Which of 10 single layers has an electron affinity of 5.026 eV, within 0.060 eV? We calculate the electron affinity for one candidate at a time, with rev-vdW-DF2 in CP2K. Past calculations have worked out the band gap for each of these crystals. The table below collects them.

```
candidate,band gap (eV)
MoTe2,1.04
PbSe,1.35
ZnCl2,4.43
YGeSbSe4,1.27
TiS3,0.31
GaSe,1.86
WMoTe3S,1.00
BAs,0.82
BP,0.95
PtSn3Se8,0.89
```

Earlier results for single layers show a pattern. Those with a larger band gap mostly have a smaller electron affinity. This guides the choice of the next candidate.

We start with YGeSbSe4. The result is 4.819 eV. The result is below the target. We turn to a crystal with a smaller band gap: PtSn3Se8, at 0.89 eV. Its result is 5.008 eV. So the search has found its crystal. It took two runs.